Selecting from crystals of space group P4/mmm by mean nearest-neighbour distance

We seek, among 11 crystals of space group P4/mmm, one with a mean nearest-neighbour distance of 2.060 Å (tolerance 0.040 Å). Candidates are calculated one by one with r2SCAN in VASP 6.6.1.

The table gives the known mean atomic mass of each candidate.

```
candidate   mean atomic mass (u)
CsHg4As3                     145
Cs2YAgI6                     122
Mg3Cu2P2S                     37
Sr3Hf2TaO9                    63
Cd2SO                         68
CsRbH2                        55
TiAl2Co3                      46
Ta2PtW                       185
InPd6Pb                      120
CaYFe2O5                      36
BaTiS2O                       53
```

Earlier results suggest that, for crystals of space group P4/mmm, a higher mean atomic mass usually comes with a larger mean nearest-neighbour distance, so we choose accordingly.

First, Cd2SO: 2.525 Å. Above target, so the next candidate has a lower mean atomic mass. This is CaYFe2O5, at 36 u, giving 2.081 Å. The result agrees with the target of 2.060 Å within the tolerance, so this is the crystal sought.